Out of 11 films that contain aluminium, we wanted the one whose ionisation energy is 5.28 eV, give or take 0.08 eV. Each candidate was calculated in turn with PBEsol, using Quantum ESPRESSO.

From earlier calculations, the band gap of each candidate is already known:

| candidate | crystal structure | film | band gap (eV) |
|---|---|---|---|
| AlBPN(11-20) | R3m | 6.3 Å | 1.31 |
| AlGaO3(001) | C2/m | 22.2 Å | 1.97 |
| AlIn4SbP4(100) | I-4 | 18.7 Å | 1.00 |
| TaAlO4(010) | Pbcn | 5.6 Å | 4.46 |
| AlGa2As2N(100) | Imm2 | 3.7 Å | 0.38 |
| AlFeF5(100) | Immm | 3.6 Å | 0.39 |
| AlGaInN3(11-20) | P3m1 | 9.8 Å | 1.03 |
| AlCuSe2(110) | I-42d | 3.9 Å | 2.45 |
| Al2In2AsN3(010) | Cm | 7.0 Å | 0.90 |
| LiAlO2(001) | P4_12_12 | 14.1 Å | 3.89 |
| AlGa5N6(10-10) | P31m | 14.3 Å | 2.10 |

The choice is guided by earlier results for films that contain aluminium: in those, a larger band gap mostly came with a higher ionisation energy.

The search begins with TaAlO4(010). Its ionisation energy is 7.57 eV. The value is too high. Going to a smaller band gap leads to AlIn4SbP4(100) at 1.00 eV, which gives 4.63 eV. Drawing a straight line through the last two points, the target should lie near a band gap of 1.76 eV. The closest remaining candidate is AlGaO3(001) at 1.97 eV, which gives 6.71 eV. The last two results, joined by a straight line, reach the target at a band gap near 1.30 eV. AlBPN(11-20) is the nearest remaining candidate, at 1.31 eV, and comes out at 5.27 eV. This crystal is the answer, since its result is within the tolerance of the target.